I used PET-OMAD-S in UPET to find which of 14 crystals that contain calcium reaches a maximum zone-centre phonon frequency without LO shift of 957 cm⁻¹. The tolerance was 30 cm⁻¹, and each run covered one candidate. The mean atomic mass is already known for each candidate. Here it is:

```
candidate     structure  mean atomic mass (u)
CaLaCu4Ge4         C2/m                  72.4
Ca3Nb4Pb3S16       C2/m                  62.6
CaAgTeF          P4/nmm                  73.6
CaCu2SiTe4        I-42m                  88.2
CaH2           fluorite                  14.0
CaZn2Ge2         P4/nmm                  63.2
CaMoO4           I4_1/a                  33.3
SrCaCd4P4          C2/m                  70.1
Ca6GaAu            C2/m                  63.4
CaLaAg4Ge4         C2/m                  90.1
Ca4Cu2PbBi         R-3m                  87.9
CaHfN2         I4_1/amd                  61.6
CaSnBi2          P4/mmm                 144.2
CaRh2Si2         I4/mmm                  60.4
```

For crystals that contain calcium, earlier results link the two properties in opposite directions. Those with a higher mean atomic mass mostly have a lower maximum zone-centre phonon frequency without LO shift. I picked candidates on that basis.

The first candidate is CaLaCu4Ge4. Its maximum zone-centre phonon frequency without LO shift comes out as 235 cm⁻¹. The result is below the target. I moved to a crystal with a lower mean atomic mass, CaH2 with 14.0 u. It comes out at 957 cm⁻¹. That settles it, after two runs in total.